## Dependence of the minimum direct gap of MgTe (wurtzite) on strain along [11-20] under uniaxial stress

This section finds the strain along [11-20] under uniaxial stress giving MgTe (wurtzite) a minimum direct gap of 2.37 eV, within 0.01 eV, using PBEsol calculations in VASP. No runs are provided outside the set -3, -2, -1 and 0 %.

The first run, at 0 %, gives 2.39 eV.

-1 % is run second. The first run used an extreme setting and gave too high a value, which leaves only settings on one side. The value for -1 % is 2.37 eV. This value meets the target within the tolerance, and the search is finished after two runs.